### Which of the crystals with the half-Heusler structure has the wanted elastic constant C44

Our target is an elastic constant C44 of 19.7 GPa, with a tolerance of 2.0 GPa, somewhere among 12 crystals with the half-Heusler structure. We calculate the candidates one by one with PET-OMat-S in UPET. Earlier calculations give the formation energy of each candidate, listed in the table below.

| candidate | formation energy (eV/atom) |
|---|---|
| ZrPtGe | -1.0109 |
| PdPtSi | -0.6894 |
| TmNiAs | -0.9463 |
| NiCuSi | -0.0941 |
| IrMoSi | -0.2726 |
| ZrPdGe | -0.7792 |
| CoRuSi | -0.0151 |
| HfPdGe | -0.7197 |
| TiPdGe | -0.6189 |
| CuAgSn | 0.0371 |
| NaZnP | -0.2678 |
| CoNiSi | -0.0545 |

For crystals with the half-Heusler structure, earlier results suggest that the elastic constant C44 is mostly lower when the formation energy is higher. The choice of candidates follows this trend.

1. First up is HfPdGe, with a result of 69.1 GPa.
2. The target lies below this result, so the search continues with CuAgSn, which has a higher formation energy of 0.0371 eV/atom. It yields 21.1 GPa.

This crystal therefore meets the target of 19.7 GPa, and the search is complete after two runs.